Question for this entry: which of the 14 crystals of three elements reaches a maximum zone-centre phonon frequency without LO shift of 336.08 cm⁻¹ (within 30.00 cm⁻¹)? Each candidate gets its own r2SCAN+D3(BJ) calculation in the unnamed code.

I list the known mean atomic mass of every candidate here:

| candidate | mean atomic mass (u) |
|---|---|
| ScNbO4 (P2/c) | 34 |
| Au5HCl4 (I4/mmm) | 113 |
| BiTeI (P3m1) | 154 |
| Al3AsP2 (P3m1) | 36 |
| SnSeS (P2/m) | 77 |
| AlAgO2 (P6_3/mmc) | 42 |
| ZnGeP2 (I-42d) | 50 |
| TaBr3O (C2/m) | 87 |
| TiSiO4 (Cmmm) | 23 |
| LuNbO4 (I4_1/a) | 55 |
| H4C8N (P-1) | 9 |
| Ca2Al2Se5 (P-3m1) | 59 |
| LiWO3 (R-3c) | 48 |
| InAlN2 (P-4m2) | 42 |

From what I have seen before for crystals of three elements, the maximum zone-centre phonon frequency without LO shift tends to fall as the mean atomic mass rises. I pick candidates on that basis.

Candidate 1 is ZnGeP2. Result: 401.53 cm⁻¹.

The result is above the target, so I picked LuNbO4, with a higher mean atomic mass of 55 u. Result: 801.57 cm⁻¹.

Against the rule of thumb, LuNbO4 took the result further from the target, which shows the mean atomic mass is not all that matters. To bring the value down I chose SnSeS, whose mean atomic mass of 77 u is higher. Its result is 316.30 cm⁻¹.

This is within tolerance, so the search ends here after three runs.